**Screening films that contain sodium for a target ionisation energy**

To find an ionisation energy of 5.9 eV within 0.1 eV among 15 films that contain sodium, candidates are calculated one at a time with PBEsol in GPAW 26.7.0. From earlier calculations, the candidates have the following band gaps.

```
candidate,crystal structure,film,band gap (eV)
Na4H2ICl(11-20),–,"7 Å, I at the surface",3.29
BaNaBi(10-10),P-62m,7.4 Å,0.29
NaGeNO(100),Pca2_1,8.4 Å,2.25
NaBr(110),rock salt,12.5 Å,3.66
NaMgAs(101),P4/nmm,11.2 Å,0.50
NaLiGa2Te4(100),I-4,6.8 Å,1.36
BaNa2S2(11-20),P-3m1,9.1 Å,2.47
NaZnF3(001),Pnma,5.4 Å,3.88
Na4ZnCdS4(001),I222,10.9 Å,2.18
NaCl(110),rock salt,7.9 Å,4.38
Na2O(111),antifluorite,9.6 Å,1.64
NaBiTe2(11-20),R3m,10.5 Å,0.97
NaScO2(11-20),R-3m,9.4 Å,3.15
Na3AlP2(001),Ibam,9.0 Å,1.03
Na2ZnSnO4(010),C2/m,7.9 Å,0.66
```

Earlier results for films that contain sodium show that those with a larger band gap mostly have a higher ionisation energy, which guides the choice.

First, NaBiTe2(11-20) is calculated, giving 5.0 eV.

Since the result is too low, we turn to a larger band gap and take Na4ZnCdS4(001) (2.18 eV). It gives 4.9 eV.

Contrary to the rule of thumb, the result moved away from the target with Na4ZnCdS4(001). Factors other than the band gap play a role, and we go on. Being too low, the result calls for a larger band gap. Na4H2ICl(11-20), with 3.29 eV, gives 5.3 eV.

This is too low, so a crystal with a larger band gap follows: NaZnF3(001) (3.88 eV), which gives 7.1 eV.

A straight line through the last two results puts the target at a band gap of about 3.49 eV. Of those left, NaBr(110) (3.66 eV) comes nearest and gives 6.0 eV.

This result is within tolerance of the target, so this is the crystal sought.